### Selection by surface energy among films that contain tin

The search concerns which of 13 films that contain tin has a surface energy of 0.268 J/m² to within 0.020 J/m². Candidates are evaluated one by one using PET-OMAD-S in UPET. Below, the candidates are given with the mean nearest-neighbour distance known from earlier calculations.

| candidate | crystal structure | film | mean nearest-neighbour distance (Å) |
|---|---|---|---|
| PdSn4(110) | Ccce | 8.4 Å | 2.68 |
| GeSnTe2(11-20) | C2/m | 4.3 Å | 2.80 |
| GeSnO4(100) | P-42_1m | 4.6 Å | 1.81 |
| TiSnS4(110) | Imma | 5.0 Å | 2.34 |
| Sn2SeS(11-20) | R-3m | 6.2 Å | 2.75 |
| Ge2SnTe2Se(11-20) | P3m1 | 6.3 Å | 2.68 |
| ZnSnO3(0001) | R-3 | 14.0 Å | 1.99 |
| Ge2SnPb(11-20) | R3m | 4.5 Å | 2.67 |
| CuAgSn(001) | I4/mmm | 19.9 Å | 2.67 |
| Sn2TeSe(11-20) | R-3m | 8.6 Å | 2.83 |
| SnPbTe2(110) | P4/mmm | 9.7 Å | 3.10 |
| CuAu2Sn(110) | P4mm | 5.0 Å | 2.68 |
| CdSnAs2(11-20) | R-3m | 6.0 Å | 2.69 |

Candidates are selected on the basis that, for films that contain tin, earlier results mostly link a larger mean nearest-neighbour distance with a lower surface energy.

The first candidate, CuAu2Sn(110), yields a surface energy of 0.607 J/m².

As the result is too high, SnPbTe2(110) is calculated next, its mean nearest-neighbour distance of 3.10 Å being larger. It yields 0.249 J/m².

With this value, the target of 0.268 J/m² is reached, and this crystal was taken as the answer after two runs.